The question here is at which biaxial strain in the (001) plane the effective hole mass of Nb2MoO8 (Cmm2) reaches 2.478 mₑ, within 0.006 mₑ. I answered it with PBEsol calculations in VASP. The set of possible settings is 0, +1, +2 and +3 %, and no others can be run.

The search begins at +1 %. Here the result is 2.465 mₑ. The first result is too low. It is not yet clear which way to go. To find out, a run at 0 % follows. It gives 2.283 mₑ. The value moved away from the target. I therefore switched to the other side, to +3 %. The result is 2.504 mₑ. The results at +1 % and +3 % are on opposite sides of the target. I therefore chose +2 %, which lies between them. The result is 2.480 mₑ. This result is within the tolerance of the target. The search ends here.